Using PBEsol in VASP 6.6.1, we searched for the pressure that brings the lattice parameter c of WMoO6 (P4/mmm) to 7.5842 Å, with a tolerance of 0.0050 Å. The calculations could only be carried out at 0, 2.5, 5 and 10 GPa, so the answer has to be read from these settings.

Our starting point was 0 GPa, where the calculation gave 7.5986 Å. The value obtained so far was too high, and since pressure usually shortens the lattice parameters, the search moved to 2.5 GPa, which gave 7.5722 Å. The search ended without a setting that meets the tolerance. The target of 7.5842 Å lies between the results for the neighbouring settings 0 GPa and 2.5 GPa, but neither comes close enough, and the nearer of the two is 2.5 GPa with 7.5722 Å. A straight line between the two results reaches the target at about 1.4 GPa.